# Among films with (11-20) faces that contain nitrogen, one crystal with the wanted density of states near the Fermi level

Which of 8 films with (11-20) faces that contain nitrogen has a density of states near the Fermi level of 0.453 states/eV per atom, within 0.010 states/eV per atom? The density of states near the Fermi level is calculated with LDA in the unnamed code, one candidate at a time. The following table gives the mean nearest-neighbour distance for every candidate, taken from earlier calculations.

```
candidate	crystal structure	film	mean nearest-neighbour distance (Å)
TiMo3C2N2(11-20)	P-3m1	5.7 Å	2.02
NbN(11-20)	WC type	10.2 Å	2.14
MnMoN2(11-20)	P6_3/mmc	4.2 Å	1.93
HfWN2(11-20)	P-6m2	8.7 Å	2.10
VMoN2(11-20)	P6_3/mmc	5.6 Å	1.96
WMoN2(11-20)	P3m1	4.2 Å	2.05
MoN(11-20)	P6_3/mmc	7.0 Å	2.07
HfTiTaN3(11-20)	P3m1	7.7 Å	2.04
```

In films with (11-20) faces that contain nitrogen, as earlier calculations show, a larger mean nearest-neighbour distance mostly coincides with a lower density of states near the Fermi level. The search takes this tendency as its guide.

1. The first candidate is VMoN2(11-20), whose density of states near the Fermi level comes out as 0.879 states/eV per atom.
2. The last result lies above the target, which points to a crystal with a larger mean nearest-neighbour distance. NbN(11-20), at 2.14 Å, produces 0.455 states/eV per atom.

This crystal fulfils the requirement, and no further candidates need to be examined.